### Search over biaxial strain in its plane for a target band gap of ZnCdP2S6 (single layer)

The biaxial strain in its plane is sought at which the band gap of ZnCdP2S6 (single layer) comes to 1.96 eV, to within 0.02 eV. Runs use PBE with VASP. The answer is limited to the computed settings, which are -2, -1, 0, +1 and +2 %.

First run: 0 %, giving 2.08 eV.
Above target, direction unknown: a run at −2 % gives 2.29 eV.
A straight line through the last two runs reaches the target at about +1.1 %. The nearest available setting, +1 %, gives 1.97 eV.
This satisfies the tolerance. No more settings are tried.